Our task is to find, among 11 crystals of space group Imm2, a crystal whose maximum zone-centre phonon frequency without LO shift is 546.8 cm⁻¹, within 30.0 cm⁻¹. We use SevenNet-0+D3(BJ) in SevenNet 0.13.0 and calculate one candidate after another.

Earlier calculations give us the mean nearest-neighbour distance of every candidate, listed here:

```
candidate   mean nearest-neighbour distance (Å)
SrHf2PbO6                                2.1737
HfWSi2O8                                 1.8109
Mg2HgSeS2                                2.4851
Al2Ga2InP5                               2.3787
SnSiO4                                   1.6998
Sb2CO5                                   1.7290
BaSrCuO3                                 2.1656
Mg5SeS4                                  2.4473
WMo3Se2S6                                2.4257
Hg5SeS4                                  2.5722
TaNbN2                                   2.2155
```

For crystals of space group Imm2, a larger mean nearest-neighbour distance mostly goes with a lower maximum zone-centre phonon frequency without LO shift, as earlier results show. That helps us decide which candidate to try.

1. Our first candidate, Sb2CO5, gives 1459.9 cm⁻¹.
2. Since the result is too high, the next candidate should have a larger mean nearest-neighbour distance. We take Mg2HgSeS2 (2.4851 Å) and get 327.4 cm⁻¹.
3. A straight line through the last two results puts the target at a mean nearest-neighbour distance of about 2.3386 Å. Of the crystals left, Al2Ga2InP5 comes nearest, with 2.3787 Å, and it gives 412.1 cm⁻¹.
4. With a straight line through the last two results, the target should be at a mean nearest-neighbour distance of about 2.2095 Å. Nearest to that among the rest is TaNbN2, at 2.2155 Å, which gives 562.8 cm⁻¹.

This crystal matches the target of 546.8 cm⁻¹, so we are done after four runs.